At which biaxial strain in the (010) plane does the band gap of Mg2ZnCdS4 (Pm) reach 1.916 eV, within 0.010 eV? I answer this with PBEsol calculations in Quantum ESPRESSO. You can choose among 0, +0.75, +1.5 and +2.25 %, since these are the settings at which runs can be done.

My first run, at 0 %, gives 1.983 eV.

Because the first setting was already the last one available in its direction, a value that is too high leaves me with one side to search. I pick +1.5 % and obtain 1.842 eV.

According to a linear estimate from the last two runs, about +0.71 % should hit the target. The nearest available choice is +0.75 %. It yields 1.916 eV.

Close enough: the search finishes here, after three runs in total.